This search concerns ScInW2O8 (P-3m1) and its minimum direct gap. The target is 6.311 eV, with a tolerance of 0.060 eV. The setting to vary is the pressure, and the runs use CAM-B3LYP in the unnamed plane-wave code. Before these calculations, the structures were relaxed with another method. That method was r2SCAN. The only settings that can be computed are 0, 2, 4, 6 and 8 GPa.

The search starts at 0 GPa. The result is 7.557 eV. With the starting setting at the edge of what is available and its result above the target, the search can only proceed in one direction. It moves to 2 GPa, where the calculation returns 7.086 eV. A straight line through the last two runs reaches the target at about 5.3 GPa. The nearest available setting is 6 GPa. It gives 6.500 eV. A linear estimate from the last two runs puts the target near 7.3 GPa. The closest setting that can be used is 8 GPa. The run there gives 6.290 eV. The result lies within the tolerance. The search took four runs in total.